Setting the mean nearest-neighbour distance of Li2NbBiO6 (R3) by adjusting the biaxial strain in the (0001) plane

The question here is at which biaxial strain in the (0001) plane the mean nearest-neighbour distance of Li2NbBiO6 (R3) reaches 1.9993 Å, to within 0.0009 Å. We answer it with PET-MAD-S 1.6+D3(BJ) calculations in UPET. Any answer must be taken from the settings that can actually be run, which are -1.5, -1, -0.5 and 0 %.

A first calculation at 0 % yields 2.0021 Å. So far the result is too high, and we know that stretching a crystal usually moves its atoms apart. That points to -0.5 % as the next setting. It gives 1.9977 Å. The target of 1.9993 Å sits between the values for the adjacent settings -0.5 % and 0 %, and neither lies within the tolerance. The search therefore stops with no setting found. The best of the two is -0.5 %, at 1.9977 Å, and linear interpolation suggests the target would be reached at about -0.32 %.